The uniaxial stress of Zr2Ru3MoSi3 (Amm2) as a function of strain along [100] under uniaxial stress

For Zr2Ru3MoSi3 (Amm2), we need the strain along [100] under uniaxial stress at which its uniaxial stress comes to -3.08 GPa within 0.30 GPa. We find it with r2SCAN runs in VASP. Only the settings -2, -1, +1 and +2 % are available for runs.

The first run, at -1 %, gives -1.46 GPa. So far the result is too high. Given that more stretching needs more tensile stress, -2 % is the natural next step, and it gives -2.96 GPa. That is close enough to the target of -3.08 GPa, and the search stops here.